The question is which biaxial strain in the (001) plane brings the mean nearest-neighbour distance of ScInN2 (P4/mmm) to 2.233 Å, within 0.003 Å. Calculations with PET-OMat-S in UPET answer it. The available settings are limited to -3, -2, -1 and 0 %.

At 0 % the result is 2.303 Å. The last result was too high. Given that stretching a crystal usually moves its atoms apart, −1 % is chosen next. It yields 2.280 Å.

The last two runs, joined by a straight line, put the target near −3.0 %. The run at −3 %, the closest setting available, gives 2.234 Å. This is within tolerance. The search ends.